Which of 10 crystals that contain carbon has a density of 6.12 g/cm³, within 0.10 g/cm³? We compute the density one candidate at a time with PBEsol in VASP. The known mean atomic mass of each candidate:

```
candidate  structure  mean atomic mass (u)
MoBC           P-6m2                  39.6
Zr2Ti2CN3        R3m                  41.5
Si4GeC            Cm                  32.8
ZrSi3C4         P3m1                  27.9
CeH3C3O6         R3m                  21.2
Si5C            Imm2                  25.4
SiGe2C         P-4m2                  46.3
Si4SnC5           Cm                  29.1
Ti3InC         Pm-3m                  54.1
MgScInC        P-6m2                  49.0
```

Among crystals that contain carbon, a higher mean atomic mass has mostly gone with a higher density in earlier results. The choice follows this. For Si4GeC, the first candidate, the result is 3.27 g/cm³. Too low. Next is Ti3InC, with the higher mean atomic mass of 54.1 u, giving 6.06 g/cm³. That matches 6.12 g/cm³ within tolerance, and this crystal is the one looked for, found after two runs.